We want to find, among 11 crystals that contain tantalum, one with a mean nearest-neighbour distance of 2.231 Å, give or take 0.030 Å. I calculate the mean nearest-neighbour distance with r2SCAN in VASP 6.6.1 for one candidate after the other. The table below gives the known mean atomic mass of each candidate.

| candidate | structure | mean atomic mass (u) |
|---|---|---|
| HfTaSi | P3_212 | 129.2 |
| Ta2NbWMo2C3N3 | Cm | 75.7 |
| Ta3NbAl12 | Im-3m | 60.0 |
| Zr2TaNbN4 | Pmm2 | 64.0 |
| ZrTaN2 | C2/m | 75.0 |
| LaTi2TaO8 | I-4m2 | 45.3 |
| Ta2NbAl9 | C2/m | 58.1 |
| Ta3Nb5P8 | P3m1 | 78.4 |
| TaNbWMoAs8 | Cm | 96.1 |
| TaGaO4 | P2/c | 52.4 |
| TaW3 | Cu3Au type | 183.1 |

In earlier results for crystals that contain tantalum, the ones with a higher mean atomic mass were mostly also the ones with a larger mean nearest-neighbour distance, and that guided the order of the search. I started with Ta3Nb5P8, which gave 2.538 Å. That is too high, so the next candidate has a lower mean atomic mass: LaTi2TaO8, with 45.3 u. It gave 1.888 Å. From the two latest results, a straight line suggests a mean atomic mass of roughly 62.8 u. Among the remaining candidates, Zr2TaNbN4 is closest with 64.0 u. Its result was 2.225 Å. That matches the target of 2.231 Å within the tolerance, so this is the crystal I was looking for. It took three runs to find it.